Which strain along [0001] under uniaxial stress gives HfTiS4 (P-3m1) the density we want?

At which strain along [0001] under uniaxial stress does the density of HfTiS4 (P-3m1) reach 4.889 g/cm³, to within 0.008 g/cm³? Calculations with PBE+D3(BJ) in VASP 6.6.1 can answer that. The search is confined to -1.2, 0, +1.2 and +2.4 %, as these are the only settings at which runs can be made.

The first run, at 0 %, gives 4.943 g/cm³. It is well established that stretching a crystal usually lowers its density. Given that the current value is too high, +1.2 % is the natural next choice, and it yields 4.890 g/cm³. That is within the tolerance, so the search ends after two runs.